On the choice of strain along [001] under uniaxial stress for a given maximum zone-centre phonon frequency without LO shift of IrRuSi2 (P4/mmm)

The aim is to find the strain along [001] under uniaxial stress at which the maximum zone-centre phonon frequency without LO shift of IrRuSi2 (P4/mmm) reaches 390.1 cm⁻¹, within 0.5 cm⁻¹. This is determined by a series of MACE-MPA-0 calculations in MACE. Calculations are available only at the following settings: -1.5, 0, +1.5 and +3 %.

The first run, at 0 %, gives 395.8 cm⁻¹.

As the result exceeds the target and its dependence on the setting is not yet known, a second point is taken at +3 %, which gives 389.9 cm⁻¹.

This agrees with the target of 390.1 cm⁻¹ within the tolerance, and the search ends after two runs.

Interpolated between the runs, the setting that gives exactly 390.1 cm⁻¹ lies near +2.90 %.